Using Quantum ESPRESSO 7.5 with PBEsol, we search for the thickness of a film with (110) faces giving InN (zinc blende) a minimum direct gap of 0.31 eV, within 0.04 eV. Runs can only be done at 3.5, 7, 10.6 and 14.1 Å.

The first run, at 7 Å, gives 0.69 eV.

That is too high, and one run does not show which way to go, so a second run follows at 14.1 Å. It gives 0.33 eV. That is close enough to the target of 0.31 eV, and the search stops here.